The share of Al replaced by In is varied until the calculated Young's modulus of AlP (zinc blende) comes within 1.00 GPa of 93.43 GPa. All runs use GFN1-xTB in tblite. Results may be obtained at 0, 25, 50 and 100 %, but not at intermediate or other settings.

Starting at 50 %, the calculation gives 75.07 GPa. The result falls short of the target, but one run does not indicate the direction of change. A second run at 100 % gives 66.04 GPa.

The previous step took the value away from the target. On the other side, at 25 %, the result is 78.28 GPa. The change was in the right direction but insufficient. Continuing to 0 % gives 93.19 GPa. The target of 93.43 GPa is reached at 0 %, with a value of 93.19 GPa. This completes the search after four runs.